The task: find the biaxial strain in the (001) plane at which Zr3HfO8 (P1) has a density of 7.031 g/cm³, within 0.010 g/cm³. We use r2SCAN in VASP for each run. Only a fixed set of settings can be run: -0.75, 0, +0.75 and +1.5 %.

First run: at 0 %, we get 7.107 g/cm³. With the value too high, we look to what we know: stretching a crystal usually lowers its density. This points to +1.5 %, which gives 6.967 g/cm³. The linear estimate from the last two runs is about +0.81 %. The nearest setting is +0.75 %. There we get 7.036 g/cm³. The search ends here, after three runs, since this result meets the target within the tolerance.